The aim here is to find the strain along [11-20] under uniaxial stress at which SiO2 (P6_222) has a uniaxial stress of 1.4 GPa, within 0.1 GPa. The uniaxial stress was calculated with Vashishta in LAMMPS 22 Jul 2025. Runs could be performed only at -2, -1, +1 and +2 %.

The first run, at −2 %, gives −1.4 GPa. At this point the value is too low. It is known that more stretching needs more tensile stress. Following this, we chose +1 %, which gives 0.7 GPa. Fitting a straight line to the last two points gives an estimate of about +2.0 %. The next run is at the nearest available setting, +2 %, and gives 1.4 GPa. This is within the tolerance, so the search is complete.